# Volume per atom and the pressure of Ga (fcc)

For Ga (fcc), the volume per atom is sought at which the pressure equals −3.6 GPa, with a tolerance of 0.4 GPa. The values are obtained from calculations with RPBE in VASP. The set of permitted settings comprises 18.11, 19.683, 19.684, 20.472, 21.259 and 22.047 Å³ and nothing beyond these.

At 21.259 Å³, the first run produces a value of −2.8 GPa. The result so far is too high. The relation that a smaller volume means a higher pressure determines the side on which the search continues, and the calculation at 22.047 Å³ yields −3.7 GPa. With this result the target of −3.6 GPa is met within the tolerance, and the search is complete. Interpolation between the runs places the exact value of −3.6 GPa at about 21.9594 Å³.